Exercise: which of 8 crystals that contain barium has a maximum zone-centre phonon frequency without LO shift of 855.0 cm⁻¹, within 20.0 cm⁻¹? The maximum zone-centre phonon frequency without LO shift is calculated with PET-MAD-S 1.6 in UPET 0.3.1, one candidate at a time. Start with what is known. Earlier calculations give the following volumes per atom for the candidates.

| candidate | volume per atom (Å³) |
|---|---|
| Ba2Ti2N3F3 (Cm) | 14.5 |
| Ba2PdH6 (Cmce) | 14.1 |
| Ba3Mg2Zr3Sb10 (Amm2) | 28.1 |
| BaHgF4 (R-3m) | 17.0 |
| Ba2NbSbS6 (P-3m1) | 26.3 |
| Ba2MgWS6 (Fm-3m) | 23.1 |
| BaCd2S3 (Cmmm) | 27.8 |
| Ba2LaNbO6 (C2/m) | 16.2 |

Earlier results for crystals that contain barium show that those with a larger volume per atom mostly have a lower maximum zone-centre phonon frequency without LO shift. We use this to choose the next candidate.

We start with Ba2LaNbO6. The result is 746.0 cm⁻¹. We are too low. A crystal with a smaller volume per atom should help. Ba2Ti2N3F3 has 14.5 Å³ and gives 856.0 cm⁻¹. This crystal is the one we were looking for.